# The film height of InTe (single layer) as a function of biaxial strain in its plane

The aim is to find the biaxial strain in its plane that brings the film height of InTe (single layer) to 5.686 Å, within 0.009 Å. Each run is a PBE calculation in Quantum ESPRESSO. For reference, the available settings are -2, -1, 0, +1 and +2 %, and no others.

At 0 %, the first calculation yields 5.600 Å.

With the value too low and only one point so far, we add a run at −1 %, which gives 5.644 Å.

The last two points define a straight line that meets the target at about −2.0 %. At −2 %, the closest available setting, the value is 5.687 Å.

This lies within the tolerance, so the search ends after three runs.